# Screening of films that contain titanium by ionisation energy

Calculations with PBE in VASP were made, one candidate at a time, to find which of 11 films that contain titanium had an ionisation energy of 4.932 eV within 0.100 eV. Values of the mean nearest-neighbour distance from earlier calculations are given below for all candidates.

| candidate | crystal structure | film | mean nearest-neighbour distance (Å) |
|---|---|---|---|
| KLaTi2O6(100) | I-42m | 11.1 Å | 2.01 |
| TiBrCl(100) | P4/nmm | 9.2 Å | 2.62 |
| TiZnO3(11-20) | R3c | 5.1 Å | 1.86 |
| TiGeO4(010) | Cmmm | 16.3 Å | 1.90 |
| Ti2Ge3O10(001) | – | 7 Å, Ti at the surface | 1.87 |
| TiSnS4(110) | Imma | 10.2 Å | 2.40 |
| Sr2HfTiO6(100) | I4/m | 5.7 Å | 2.03 |
| TiSnO4(010) | Cmmm | 10.1 Å | 1.98 |
| TiSiC2(11-20) | P3m1 | 6.4 Å | 1.88 |
| TiO2(010) | Pbcn | 8.4 Å | 1.85 |
| TiTl2As2S6(10-10) | P-3 | 11.4 Å | 2.42 |

Earlier results for films that contain titanium showed that those with a larger mean nearest-neighbour distance mostly had a lower ionisation energy. This guided the choice of candidates. The first candidate was TiSnS4(110), with an ionisation energy of 6.272 eV. Since the value exceeded the target, TiBrCl(100), with its larger mean nearest-neighbour distance of 2.62 Å, was taken next, giving 3.638 eV. From the last two results, a linear estimate placed the target near a mean nearest-neighbour distance of 2.51 Å. The candidate closest to this, TiTl2As2S6(10-10) with 2.42 Å, gave 4.928 eV. With 4.928 eV, TiTl2As2S6(10-10) was within the tolerance. The search ended after three runs.